How the biaxial strain in the (0001) plane can be chosen to give La2HfPbO6 (R-3) a set minimum direct gap

Our aim is to find the biaxial strain in the (0001) plane at which La2HfPbO6 (R-3) has a minimum direct gap of 2.428 eV, within 0.020 eV. To this end we carry out a series of PBEsol calculations in CP2K 2026.2. The geometries entering these calculations come from a prior relaxation with PBE. The only settings at which we can run the calculation are -1.5, 0, +1.5 and +3 %.

We begin at 0 %, where the calculation yields 2.677 eV.

Since the result is too high and one point does not reveal the direction, we try -1.5 % next and obtain 2.807 eV.

Fitting a straight line to the last two points, we expect the target at about +2.9 %, so the next run is at +3 %, the nearest available setting. It yields 2.436 eV.

Since this is within the tolerance of the target, the search ends at this point.